Out of 9 crystals with the cubic perovskite structure, we look for a crystal whose lattice parameter a comes to 4.1200 Å, allowing 0.0300 Å. Its lattice parameter a is computed candidate by candidate with PBEsol in Quantum ESPRESSO. We already have the mean atomic mass for all candidates, and it is listed below.

| candidate | mean atomic mass (u) |
|---|---|
| CaMnO3 | 28.60 |
| BaAgF3 | 60.44 |
| GaBiO3 | 65.34 |
| BaNbO3 | 55.65 |
| KPbBr3 | 97.20 |
| KNbO3 | 36.00 |
| TiBiO3 | 60.97 |
| CaNiH3 | 20.36 |
| PbZrO3 | 69.28 |

Among crystals with the cubic perovskite structure, a higher mean atomic mass has mostly gone together with a larger lattice parameter a in earlier results, and the search uses this to decide which candidate to try.

For the first candidate, TiBiO3, the lattice parameter a is found to be 3.9183 Å. The result falls short of the target. We therefore choose PbZrO3, with its higher mean atomic mass of 69.28 u, and the calculation gives 4.1393 Å. With that, the search is over, since this crystal matches the target within the tolerance after two runs.